Among 8 crystals that contain nitrogen, we look for one whose bulk modulus comes to 91.02 GPa, with a tolerance of 10.00 GPa. We compute the bulk modulus candidate by candidate, using rev-vdW-DF2 in Quantum ESPRESSO. The table below lists the formation energy for each candidate, taken from earlier calculations.

| candidate | structure | formation energy (eV/atom) |
|---|---|---|
| AlBAsN | Amm2 | −0.54 |
| BN | zinc blende | −1.37 |
| GaBAsN | Amm2 | −0.24 |
| BN | wurtzite | −1.35 |
| InBAsN | Amm2 | −0.08 |
| BN | P6_3/mmc | −1.36 |
| GaBAsN | P-6m2 | 0.16 |
| AlBN2 | Cm | −1.06 |

Earlier results show a trend for crystals that contain nitrogen. When their formation energy is higher, their bulk modulus is mostly lower, so I let this guide the choice.

For the first candidate, BN (wurtzite), we obtain 374.68 GPa. This is above the target, so we pick a crystal with a higher formation energy next: InBAsN, with a formation energy of −0.08 eV/atom. It gives 68.37 GPa. The last two results suggest, by a straight line, a formation energy of about −0.17 eV/atom for the target. Among the candidates left, GaBAsN (Amm2) (−0.24 eV/atom) is nearest, and its result is 85.47 GPa. The result falls within the tolerance, so this is the crystal the search is after.